### H2C6S2I2O (P-1): pressure required for a given mean nearest-neighbour distance

We look for the pressure at which H2C6S2I2O (P-1) has a mean nearest-neighbour distance of 1.4396 Å, within 0.0004 Å. The runs use rVV10 in VASP. Runs can be carried out at 0, 2, 4 and 8 GPa and at no other setting.

First run: 2 GPa, result 1.4375 Å. The current result is too low. It is known that pressure usually brings the atoms closer together. The search therefore moves to 0 GPa, which yields 1.4396 Å. The result lies within the tolerance, and the search stops here, after two runs.